Looking for the biaxial strain in the (001) plane that gives In2AsP (P-4m2) a minimum optical phonon frequency of 23 cm⁻¹ (within 1 cm⁻¹). Using GFN1-xTB in tblite. The available settings are -3, -1.5, 0, +1.5 and +3 %. Nothing in between can be run.

First run at 0 %: 33 cm⁻¹.

Too high. Probe at -3 % to find the direction. It gives 23 cm⁻¹. That is within the tolerance. We stop here.